## Finding the biaxial strain in the (110) plane that gives MgAg2SnSe4 (I-42m) the wanted volume per atom

Here's the question: at which biaxial strain in the (110) plane does the volume per atom of MgAg2SnSe4 (I-42m) reach 27.4 Å³, to within 0.1 Å³? We answer it with HSE06 calculations in VASP 6.6.1. Before guessing, remember that the setting can only be -1.5, -0.75, 0, +0.75 and +1.5 %, because those are the runs we are able to do.

Starting with +0.75 %, the result is 27.8 Å³.

Here is the reasoning. The value is too high, and stretching a crystal usually gives it more volume. Following that, we pick 0 % and get 27.6 Å³.

A linear estimate from the last two runs points to about −0.75 %. Taking the nearest available setting, −0.75 %, we get 27.4 Å³.

Here the result is inside the tolerance, and the search is done after three runs.